Using PBE in Quantum ESPRESSO, we determine the strain along [0001] under uniaxial stress at which PbClF (P6_3/mmc) attains a density of 6.565 g/cm³, to within 0.004 g/cm³. We compute this quantity only at -1, -0.5, 0, +0.5 and +1 %.

At +0.5 %, the calculation yields 6.579 g/cm³. With the current value too high, we turn to +1 %, because stretching a crystal usually lowers its density. This run yields 6.557 g/cm³. The results for +0.5 % and +1 % enclose the target of 6.565 g/cm³, but the available settings do not allow a closer approach. The nearest result comes from +1 % and equals 6.557 g/cm³. Linear interpolation gives an estimate of about +0.82 % for the target.